### Finding the biaxial strain in the (001) plane that gives CuPd (CsCl type) the strain normal to the plane I want

To find the biaxial strain in the (001) plane at which CuPd (CsCl type) has a strain normal to the plane of 2.060 % (within 0.400 %), I ran a series of PBE calculations with VASP 6.6.1. Runs are only possible at -2.4, -1.2, +1.2 and +2.4 %, so the answer has to come from one of those settings.

Starting at +2.4 %, the calculation yields -3.721 %. The value so far is too low, and since a crystal that is stretched in a plane usually gets thinner across it, the next setting to try is -1.2 %, which gives 2.091 %. That meets the target within the tolerance, so we can stop here.